Which of these 12 films that contain gallium has an ionisation energy of 5.149 eV, within 0.030 eV? The ionisation energy is calculated with PBE in Quantum ESPRESSO 7.5, one candidate at a time.

Here are the candidates together with their band gap, as found in earlier calculations.

| candidate | crystal structure | film | band gap (eV) |
|---|---|---|---|
| AlGa2In3As3P3(10-10) | P31m | 6.2 Å | 0.913 |
| Ga4AsP2N(100) | – | 8 Å, N at the surface | 1.329 |
| Ga2SbP(11-20) | P3m1 | 8.3 Å | 1.080 |
| Li2AlGaO4(010) | C2/m | 7.2 Å | 2.577 |
| GaInAsN(11-20) | R3m | 5.7 Å | 0.288 |
| Ga2InAsP2(100) | – | 8 Å, As at the surface | 1.258 |
| ScGaO3(11-20) | R3c | 5.2 Å | 2.738 |
| GaAlP2(010) | Pmc2_1 | 6.7 Å | 1.617 |
| Al2Ga2InAs5(11-20) | R3m | 6.2 Å | 0.395 |
| Al4GaAs5(11-20) | R3m | 8.1 Å | 1.131 |
| Al2GaP3(010) | Imm2 | 5.8 Å | 0.592 |
| GaIn2AsP2(100) | Imm2 | 6.2 Å | 0.648 |

As a guide, earlier results show that films that contain gallium with a larger band gap mostly have a higher ionisation energy.

The first crystal calculated is Al2GaP3(010). Its ionisation energy is 5.559 eV. Too high. Moving to a smaller band gap, the next choice is GaInAsN(11-20) (0.288 eV), which yields 4.983 eV. A linear estimate from the last two results points to a band gap of about 0.376 eV. Al2Ga2InAs5(11-20), at 0.395 eV, is the nearest of those left, and its result is 5.136 eV. That is close enough to 5.149 eV, which makes this the crystal the search was after.